At which biaxial strain in the (001) plane does the density of Zr4As4C (I4/mmm) come to 4.69 g/cm³, within a tolerance of 0.01 g/cm³? To answer this, a series of PET-MAD-S 1.6 calculations was run in UPET 0.3.1. Calculations are available only at 0, +1.5, +3 and +4.5 %, so the answer can be given only in terms of these settings.

Starting at 0 %, the first run returns 4.76 g/cm³. It is established that stretching a crystal usually lowers its density. As the value found up to this point is too high, the search continued at +3 %, where the calculation gave 4.62 g/cm³. A linear estimate from the two latest runs gives about +1.5 % for the target, and the nearest available setting, +1.5 %, produces 4.69 g/cm³. With this value inside the tolerance, the search is complete, having taken three runs in total.